The longitudinal speed of sound of crystals that contain chlorine: picking a crystal that meets a target

The task: among 15 crystals that contain chlorine, find one with a longitudinal speed of sound of 4.00 km/s, give or take 0.20 km/s. Each candidate is calculated separately with PET-MAD-S 1.6, using UPET.

Here is the mean nearest-neighbour distance of each candidate, taken from earlier calculations.

```
candidate      structure  mean nearest-neighbour distance (Å)
NaScNCl              R3m                               2.3916
Rb4HCl3           P4/mmm                               3.2018
Cs2ScAgCl6        P4/mmm                               2.7186
CsKTeCl6           F-43m                               2.8016
Cu4BrCl3            P3m1                               2.3224
Cs2SnBr3Cl3         R-3m                               2.7934
Cs2TeICl5           I4mm                               2.8756
CsRbCl2             R-3m                               3.3648
BaNa4S2Cl2        P4/mmm                               2.7837
Cs2NaAlCl6         Fm-3m                               2.6516
Cs3Br2Cl           P-6m2                               3.5798
NaLi2Sc3N3Cl3         Cm                               2.2914
Cs2WCl6            Fm-3m                               2.6559
Na2LiSc3N3Cl3         Cm                               2.3422
Pb2NCl              R-3m                               2.7332
```

Earlier results for crystals that contain chlorine show that those with a larger mean nearest-neighbour distance mostly have a lower longitudinal speed of sound. We use this to guide the choice.

Our first calculation is for Cs2WCl6, and it gives a longitudinal speed of sound of 2.38 km/s. Being below the target, the result points to a smaller mean nearest-neighbour distance. For Cu4BrCl3 (mean nearest-neighbour distance 2.3224 Å), the calculation gave 3.96 km/s. The result is close enough, so the search can stop here with this crystal.